A search is made among 14 films that contain tantalum for a density of states near the Fermi level of 0.48 states/eV per atom, within 0.04 states/eV per atom. One candidate at a time is calculated, with PBEsol in Quantum ESPRESSO.

Earlier calculations give the following values of mean nearest-neighbour distance for the candidates.

| candidate | crystal structure | film | mean nearest-neighbour distance (Å) |
|---|---|---|---|
| Ta2AsP(010) | Imm2 | 8.5 Å | 2.512 |
| Ta2N(110) | I4_1/amd | 6.2 Å | 2.034 |
| ZrTa2(100) | I4/mmm | 5.0 Å | 2.756 |
| TaWMo(010) | Fmm2 | 6.8 Å | 2.708 |
| Ta4V(010) | Fmmm | 6.9 Å | 2.709 |
| TaW2C3(11-20) | P-6m2 | 5.9 Å | 2.081 |
| TaNbC(11-20) | P3m1 | 4.7 Å | 2.092 |
| Ta3CN2(010) | Ama2 | 13.5 Å | 2.052 |
| TaVN2(11-20) | P-6m2 | 8.5 Å | 2.032 |
| Ti2TaAl3(110) | Pmmm | 4.6 Å | 2.735 |
| HfTa2C3(10-10) | P-3m1 | 8.3 Å | 2.082 |
| TaC(001) | rock salt | 6.7 Å | 2.150 |
| ZrTaCN(110) | P4/mmm | 6.7 Å | 2.181 |
| Ta2V(110) | I4/mmm | 4.5 Å | 2.514 |

The choice was guided by earlier results for films that contain tantalum: where the mean nearest-neighbour distance is larger, the density of states near the Fermi level is mostly higher as well.

The first candidate is TaC(001), with a density of states near the Fermi level of 0.33 states/eV per atom. The result is too low, so a crystal with a larger mean nearest-neighbour distance is taken next: ZrTaCN(110), with 2.181 Å. It gives 0.36 states/eV per atom. Below target, so the next candidate has a larger mean nearest-neighbour distance: Ta2AsP(010) at 2.512 Å, giving 0.66 states/eV per atom. The search ends without a match. From the results so far and the rule of the search, the wanted crystal should have a mean nearest-neighbour distance between 2.181 Å and 2.512 Å, but none of the untried candidates falls in that range. The closest result was that of ZrTaCN(110), at 0.36 states/eV per atom.